## Screening films that contain lutetium for a given work function

Using PBEsol in the unnamed code, I calculate the work function of one candidate at a time, looking among 10 films that contain lutetium for a value of 2.925 eV within 0.050 eV.

Known mean nearest-neighbour distances from earlier calculations, one per candidate:

| candidate | crystal structure | film | mean nearest-neighbour distance (Å) |
|---|---|---|---|
| LuScSb(101) | – | 7 Å, Lu at the surface | 2.949 |
| LaLu(11-20) | – | 11 Å, La at the surface | 3.401 |
| CaLa2Lu3(11-20) | – | 11 Å, Ca at the surface | 3.345 |
| La2Lu3Sc(11-20) | – | 11 Å, Sc at the surface | 3.338 |
| LuNi4P2(001) | P4_2/mnm | 7.1 Å | 2.284 |
| LuZrS2(001) | – | 11 Å, Zr at the surface | 2.599 |
| Lu4Zn2CuIr(10-10) | R-3m | 4.1 Å | 2.715 |
| Lu2AlGaB8(010) | Amm2 | 4.6 Å | 1.941 |
| LuS(10-10) | NiAs type | 15.7 Å | 2.662 |
| LuScS2(001) | – | 11 Å, Sc at the surface | 2.574 |

Among films that contain lutetium, a larger mean nearest-neighbour distance has mostly gone with a smaller work function in earlier results. This guides which candidate I try next.

The search begins with LuZrS2(001), with a work function of 3.254 eV. Above the target, so the next candidate should have a larger mean nearest-neighbour distance. LuScSb(101), at 2.949 Å, gives 3.234 eV. Too high. I pick La2Lu3Sc(11-20), with a larger mean nearest-neighbour distance of 3.338 Å, and get 3.273 eV. The result of La2Lu3Sc(11-20) moved away from the target, against the rule of thumb, so the mean nearest-neighbour distance is not all that counts. Since the value exceeds the target, the next candidate is LaLu(11-20), whose mean nearest-neighbour distance is larger at 3.401 Å. Its result is 2.916 eV. This crystal fits the requirement. Search complete.